A crystal with a net spin moment per atom of 0.111 μB, within 0.020 μB, was sought among 11 crystals that contain lanthanum. The net spin moment per atom was calculated for one candidate after another with LDA in CP2K. Before these calculations, the structures were relaxed with PBEsol.

The table below gives the density of states near the Fermi level for each candidate, as obtained in earlier calculations.

<table>
<tr><th>candidate</th><th>structure</th><th>DOS within 0.2 eV of the Fermi level (states/eV per atom)</th></tr>
<tr><td>La2MnNiS6</td><td>Fm-3m</td><td>0.363</td></tr>
<tr><td>La2FeP2Se</td><td>P-6m2</td><td>0.635</td></tr>
<tr><td>La2MnFeO6</td><td>R-3</td><td>0.304</td></tr>
<tr><td>La2CoP2Se</td><td>P-6m2</td><td>1.015</td></tr>
<tr><td>LaFeO3</td><td>cubic perovskite</td><td>0.431</td></tr>
<tr><td>LaVO3</td><td>cubic perovskite</td><td>0.532</td></tr>
<tr><td>La2NiSiO6</td><td>P4/mmm</td><td>0.162</td></tr>
<tr><td>La2VMnS6</td><td>Fm-3m</td><td>0.604</td></tr>
<tr><td>LaMnPO</td><td>P4/nmm</td><td>0.556</td></tr>
<tr><td>La2TiMnS6</td><td>Fm-3m</td><td>0.365</td></tr>
<tr><td>La2TiFeO6</td><td>R-3</td><td>0.342</td></tr>
</table>

The candidates were chosen with the help of earlier results for crystals that contain lanthanum, in which a higher density of states near the Fermi level mostly goes together with a larger net spin moment per atom.

A value of 0.667 μB was obtained for La2FeP2Se, the first candidate. Too high a result was obtained, and the next candidate, La2NiSiO6, was picked for its lower density of states near the Fermi level of 0.162 states/eV per atom. Its result is 0.054 μB. By a linear estimate through the last two results, the target lies at a density of states near the Fermi level of about 0.206 states/eV per atom. Among the remaining candidates, La2MnFeO6 is closest, at 0.304 states/eV per atom, and gave 0.100 μB. With this value the target of 0.111 μB is reached within the tolerance, and this crystal was taken as the answer after three runs.